# Which of the crystals of space group I-42d that contain antimony has the wanted elastic constant C44

Among 8 crystals of space group I-42d that contain antimony, we look for one with an elastic constant C44 of 32.96 GPa ± 0.80 GPa. Candidates are calculated one by one with PBEsol in VASP 6.6.1. From earlier calculations, the candidates have the following volumes per atom:

```
candidate  volume per atom (Å³)
CuSbN2                   13.189
CdSiSb2                  29.857
InAlSb2                  31.794
CdSnSb2                  34.278
Ga2SbP                   23.881
GaAlSb2                  28.975
BeSnSb2                  27.653
NaSbN2                   15.488
```

Guide: among crystals of space group I-42d that contain antimony, earlier results link a larger volume per atom with a lower elastic constant C44 in most cases.

The search starts with Ga2SbP, which gives 52.47 GPa. Since the value is too high, the next candidate has a larger volume per atom: InAlSb2, with 31.794 Å³. Result: 32.02 GPa. Linear estimate from the last two results: volume per atom about 31.430 Å³. The nearest remaining candidate, CdSiSb2 at 29.857 Å³, gives 32.62 GPa. This matches the target of 32.96 GPa, so this crystal is the one sought. The search ends after three runs.